For ZrSiC2 (R3m), the question is which biaxial strain in the (0001) plane gives a band gap of 1.06 eV, within 0.01 eV. Calculations with PBE, run in CP2K, are used to answer it. The runs were limited to 0, +1.5, +3 and +4.5 %, and any answer has to be chosen from among these settings.

A first calculation at 0 % yields 0.97 eV. Run one used an extreme setting and fell short of the target. With only one direction left to try, +3 % came next and gave 1.14 eV. The last two results, joined by a straight line, reach the target at about +1.6 %. Taking the nearest available setting, +1.5 %, gives 1.06 eV. This is close enough to 1.06 eV to stop, after three runs in total.